Reaching a target density in NiPdGe2 (Pmn2_1) by adjusting the strain along [010] under uniaxial stress

For NiPdGe2 (Pmn2_1), the aim is a density of 8.896 g/cm³, within 0.004 g/cm³. The strain along [010] under uniaxial stress is varied, and each setting is calculated with PBEsol in VASP 6.6.1. Runs can be carried out at -2.4, -1.2, 0, +1.2 and +2.4 %, and at no other setting.

At 0 %, the first calculation gives 8.850 g/cm³.

So far the value is too low. The relevant fact is that stretching a crystal usually lowers its density. Accordingly, −2.4 % is tried next. Its result is 8.899 g/cm³. This result is within the tolerance. No further run is needed.